Here's the question: at which shear strain between [001] and [110] does the Fermi velocity of LiZn (Fd-3m) reach 10.60 ×10⁵ m/s, to within 0.01 ×10⁵ m/s? We answer it with r2SCAN calculations in the unnamed plane-wave code. Before guessing, remember that the setting can only be 0, +1.8, +3.6 and +5.4 %, because those are the runs we are able to do.

First we try +5.4 %, which gives 10.55 ×10⁵ m/s.

Because the first run used an extreme setting and undershot, every remaining candidate lies on the same side. Next up is +3.6 %, and it comes out at 10.60 ×10⁵ m/s. Close enough to 10.60 ×10⁵ m/s, and the search ends after two runs.